Screening films with (010) faces by ionisation energy

I searched 10 films with (010) faces for an ionisation energy of 6.7 eV, allowing 0.1 eV. The calculations were made with PBEsol in VASP, one candidate after another.

Earlier calculations provide the band gap for all of the candidates, which I list here.

| candidate | crystal structure | film | band gap (eV) |
|---|---|---|---|
| La2S2O(010) | Pnma | 4.1 Å | 2.660 |
| HfTiO4(010) | Pc | 4.9 Å | 3.401 |
| TiSiN2O(010) | Cc | 8.7 Å | 1.757 |
| ZnSiN2(010) | Pna2_1 | 9.4 Å | 2.509 |
| Al2GaInS6(010) | Cm | 5.5 Å | 1.863 |
| Sc2AlInN4(010) | Cm | 4.7 Å | 0.875 |
| LaSbO4(010) | Pbcn | 12.9 Å | 2.733 |
| Al5As3P2(010) | Cm | 4.0 Å | 1.974 |
| Ga2In2Te5S(010) | Cm | 4.2 Å | 1.452 |
| BaZnF4(010) | Cmc2_1 | 7.3 Å | 4.585 |

Earlier results for films with (010) faces show that those with a larger band gap mostly have a higher ionisation energy. I used this to guide the choice of candidates. The first candidate was TiSiN2O(010), for which the ionisation energy came out as 5.1 eV. The result being too low, the next candidate was HfTiO4(010), which has a larger band gap (3.401 eV). It gave 7.8 eV. A straight line through the last two results puts the target at a band gap of about 2.731 eV. Of the candidates left, LaSbO4(010) comes nearest, at 2.733 eV, and it gave 5.3 eV. I regret that the search ended without finding a crystal that meets the requirement. By the rule that guided it and by the results obtained, the band gap of the wanted crystal should fall between 2.733 eV and 3.401 eV. No untried candidate lies in that interval. Of all the crystals computed, HfTiO4(010) came closest, with 7.8 eV.